## ZnGeP2 (I-42d): the biaxial strain in the (110) plane that gives a chosen band gap

For ZnGeP2 (I-42d), the biaxial strain in the (110) plane is sought at which the band gap equals 1.943 eV to within 0.004 eV. The runs use HSE06 in VASP. Calculations can be done at -1.5, -1, -0.5 and 0 % and at no other setting.

Starting at 0 %, the result is 1.960 eV.
A value that is too high at the outermost setting leaves a single direction open. The search therefore continues with -0.5 % and obtains 1.943 eV.
With this value the target of 1.943 eV is met, and no further run is needed.